Our question is this: which biaxial strain in the (010) plane brings the volume per atom of Zr2TiPb3O9 (Pm) to 14.62 Å³, to within 0.03 Å³? To find out, we run calculations with MACE-MPA-0 in MACE. Only the settings -1.6, -0.8, 0, +0.8 and +1.6 % can be used for the runs, so we have to pick from this list.

The calculation at 0 % comes first and gives 14.69 Å³. Our result is too high, so we need to move the setting. We know that stretching a crystal usually gives it more volume. That points us to -1.6 %, which gives 14.41 Å³. The target lies between the results at -1.6 % and 0 %, so the next run is at -0.8 %, which lies between them. It gives 14.56 Å³. Neither -0.8 % nor 0 % gets within the tolerance, even though the target of 14.62 Å³ lies between their results and no setting lies between them. We take -0.8 % as the closest, with 14.56 Å³. For a rough idea, a straight line between the two results meets the target at about -0.43 %.

The table below lists every run described above, in the order in which it was made.

\begin{tabular}{lr}
\hline
strain (\%) & volume per atom (Å³) \\
\hline
0 & 14.69 \\
-1.6 & 14.41 \\
-0.8 & 14.56 \\
\hline
\end{tabular}